The question is which biaxial strain in the (0001) plane brings the volume per atom of AlInS3 (R3c) to 20.34 Å³, within 0.04 Å³. Calculations with MACE-MPA-0 in MACE answer it. Runs are possible only at -1, 0, +1 and +2 %.

Starting at 0 % yields 19.84 Å³. So far the result is too low. Since stretching a crystal usually gives it more volume, the next setting is +2 %. It gave 20.34 Å³. This is within the tolerance. The search ends.